### A target density among crystals of two elements

Calculations with PBE+D3(BJ) in GPAW are run on one candidate at a time to find which of 16 crystals of two elements has a density of 4.90 g/cm³, within 0.20 g/cm³.

The following table lists the candidates together with their mean atomic masses, which were available beforehand.

| candidate | structure | mean atomic mass (u) |
|---|---|---|
| CuO2 | Cmcm | 32 |
| NaS2 | CdI2 type | 29 |
| PtPb2 | P31m | 203 |
| MoBr3 | P6_3/mcm | 84 |
| NaS | P6_3/mmc | 28 |
| BaAl4 | I4/mmm | 49 |
| ZnCl2 | R-3m | 45 |
| BrF3 | Cmc2_1 | 34 |
| WS3 | P6/mmm | 70 |
| CuTe | Pmmn | 96 |
| Sb2Te3 | R-3m | 125 |
| SO2 | Pmc2_1 | 21 |
| BiI | C2/m | 168 |
| Al2S3 | P-3m1 | 30 |
| AlAg | P4/mmm | 67 |
| SnS2 | Fd-3m | 61 |

Among crystals of two elements, earlier results indicate that a higher mean atomic mass mostly goes with a higher density, so the search was steered by the mean atomic mass of each candidate. For NaS2, the first crystal tried, the result is 2.59 g/cm³. To bring the value up, the search turns to WS3, which has a higher mean atomic mass of 70 u. Its result is 4.24 g/cm³. From a straight line through the previous two points, the target should correspond to a mean atomic mass of about 86 u. The candidate nearest to this is MoBr3, with 84 u, which gives 4.98 g/cm³. That result matches the target of 4.90 g/cm³, so this crystal is the one that was sought.